For Ca4Mg7Zn (Amm2), which biaxial strain in the (001) plane brings the volume per atom to 26.741 Å³, within 0.050 Å³? We calculate it with PBEsol, using GPAW 26.7.0. Only -1, 0, +1 and +2 % are possible settings for a run here.

The first calculation is at 0 %, and it gives 26.371 Å³. We are too low at the moment. We know that stretching a crystal usually gives it more volume. That points to +1 %, which gives 26.729 Å³. That is inside the tolerance. No further runs are needed.